## Setting the volume per atom of TiW (P2_1/m) by means of biaxial strain in the (001) plane

The task is to find the biaxial strain in the (001) plane at which the volume per atom of TiW (P2_1/m) reaches 16.240 Å³, within 0.010 Å³. Calculations with r2SCAN in the unnamed plane-wave code answer this. Calculations are available only at 0, +0.5, +1 and +1.5 %.

The search starts at +0.5 %. The result is 16.174 Å³.

A result that is too low calls for a change of setting. The change is chosen because stretching a crystal usually gives it more volume. +1 % is taken next. It yields 16.238 Å³.

This is within the tolerance. The search ends here.